**Searching films that contain aluminium for a target ionisation energy**

Here I try to find, out of 13 films that contain aluminium, one whose ionisation energy is 5.67 eV within 0.04 eV. Each candidate is calculated separately with PBE in Quantum ESPRESSO 7.5. From earlier calculations, I already have the band gap for every candidate:

| candidate | crystal structure | film | band gap (eV) |
|---|---|---|---|
| YSc2AlN4(010) | C2/m | 4.8 Å | 0.54 |
| Al2SeS(100) | Pmn2_1 | 3.7 Å | 2.21 |
| Al2GaP3(010) | Cc | 5.8 Å | 0.46 |
| Al3Ga2As2P3(100) | Imm2 | 4.0 Å | 2.04 |
| Al2PN(100) | P-4m2 | 12.4 Å | 0.67 |
| AlInCu2O4(010) | C2/m | 4.6 Å | 0.39 |
| AlN(0001) | P6_3/mmc | 6.3 Å | 3.16 |
| AlIn2As3(11-20) | P3m1 | 8.5 Å | 1.08 |
| AlGa2As2P(11-20) | P3m1 | 10.0 Å | 0.90 |
| AlInAsP(11-20) | R3m | 6.2 Å | 0.53 |
| ScAl2GaN4(010) | Cm | 6.5 Å | 2.32 |
| TaAlO4(110) | I4_1md | 6.9 Å | 3.43 |
| Al2Ga3Sb5(100) | I-4m2 | 8.8 Å | 0.59 |

Earlier results for films that contain aluminium show that those with a larger band gap mostly have a higher ionisation energy. I used this to choose among the candidates. For AlGa2As2P(11-20), the first candidate, I get 5.17 eV. The result is too low. I move to a larger band gap and try Al3Ga2As2P3(100) (2.04 eV), which gives 5.69 eV. This crystal meets the target of 5.67 eV, which ends the search.